Among 8 crystals that contain zinc, which one has a band gap of 5.832 eV to within 0.200 eV? I find out by calculating candidates one by one with HSEsol, in VASP 6.6.1. Before these calculations I relaxed the crystal structures with a different method, r2SCAN.

The mean atomic mass of each candidate is already known and is listed below.

```
candidate         mean atomic mass (u)
ZnO (wurtzite)                   40.69
ZnSiO3 (R-3)                     28.29
LaZnSbO (P4/nmm)                 85.51
ZnCdO2 (Cm)                      52.45
Zn3Te2Se (Imm2)                  88.39
ZnCl2 (Pna2_1)                   45.43
Zn2TeSe (P4/mmm)                 84.33
ZnIn2SnN4 (Pm)                   58.72
```

For crystals that contain zinc, earlier results show that a smaller band gap mostly comes with a higher mean atomic mass. This guides my choice among the candidates. Beginning with ZnCdO2, I get 1.367 eV. That is too low, so I turn to a crystal with a lower mean atomic mass: ZnSiO3, whose mean atomic mass is 28.29 u. It gives 5.861 eV. That meets the target: ZnSiO3 gives 5.861 eV, after two runs in all.